The question is at which thickness of a film with (10-10) faces the electron affinity of CdTe (wurtzite) reaches 3.773 eV, to within 0.030 eV. We answer it by calculation with RPBE+D3 in VASP. The structures used here were not relaxed with the same method. They had been relaxed earlier with PBEsol. It is worth stating the constraint explicitly: the only settings available for runs are 4, 7.9, 11.9 and 15.9 Å.

Starting at 4 Å, we find 3.356 eV. The first run used a setting at one end of the available range, and its value came out too low. Only settings on one side remain, so the next run uses 7.9 Å. It gives 3.657 eV. We are closer, though not yet there. Continuing to 15.9 Å, we find 3.877 eV. The target is enclosed by the runs at 7.9 Å and 15.9 Å. A run at 11.9 Å, between the two, gives 3.779 eV. With this the target of 3.773 eV is reached within the tolerance, and the search ends after four runs.